# Search for the biaxial strain in the (100) plane that yields a target volume per atom in AlBN2 (Cm)

The biaxial strain in the (100) plane required for the volume per atom of AlBN2 (Cm) to reach 8.74 Å³, within a tolerance of 0.02 Å³, is located by a series of PET-MAD-S 1.6 runs in UPET 0.3.1. The search was confined to the discrete settings -1.6, -0.8, 0, +0.8 and +1.6 %.

A value of 8.93 Å³ results from the initial calculation at 0 %.

The current value was too high. Given that stretching a crystal usually gives it more volume, a run at -1.6 % was carried out, and 8.74 Å³ was found. The target of 8.74 Å³ is thus met within the tolerance, and no further runs were required.